# Finding among crystals that contain sulfur a crystal with a target mean nearest-neighbour distance

Using PBEsol in GPAW, we calculated the mean nearest-neighbour distance of one candidate at a time, looking among 13 crystals that contain sulfur for a value of 2.3112 Å within 0.0200 Å.

We already had the mean atomic mass for all candidates, as shown in the table.

```
candidate,structure,mean atomic mass (u)
Sb2CS,P6_3/mmc,71.9
SrCuBiS3,Cmcm,76.1
AlInCu2S4,I-4,49.6
Y4As2S3,P-6m2,66.8
FeS,NiAs type,44.0
Sn2SeS3,Imm2,68.8
VS2,rutile,38.4
NaBiS2,Fdd2,74.0
LiAuH2S2,Pm,45.0
In2TeS,Ima2,97.3
Na4SeS5,Cm,33.1
V2CuS4,spinel,42.0
BeSnS2,P-4m2,48.0
```

For crystals that contain sulfur, earlier results indicated that a higher mean atomic mass mostly went with a larger mean nearest-neighbour distance. We used this to choose among the candidates.

The first candidate was SrCuBiS3, whose mean nearest-neighbour distance came out as 2.5360 Å. The last value exceeded the target, so Sn2SeS3, with its lower mean atomic mass of 68.8 u, was calculated next, giving 2.5922 Å. For Sn2SeS3, the result went the wrong way despite the rule of thumb. Clearly mean atomic mass was not all that mattered, and the search continued. Being too high, the result led to the choice of AlInCu2S4, a crystal with a lower mean atomic mass of 49.6 u, which yielded 2.3050 Å. This crystal fell within the tolerance, so the search was complete after three runs.